At which biaxial strain in the (0001) plane does AlCuTe2 (P3m1) have a volume per atom of 27.359 Å³, within 0.040 Å³? To be answered by PBEsol calculations in VASP. Runs are available only at -1, -0.5, 0, +0.5 and +1 %.

Start at 0 %. Result: 27.053 Å³.

+1 % was chosen next because stretching a crystal usually gives it more volume and the value so far is too low. It gives 27.443 Å³.

Target lies between the results at 0 % and +1 %. Next run at +0.5 %: 27.248 Å³.

Between +0.5 % and +1 %, which are neighbours among the available settings, the result passes 27.359 Å³, but neither run is within tolerance. Best available: +1 %, 27.443 Å³. Estimated crossing by linear interpolation: about +0.78 %.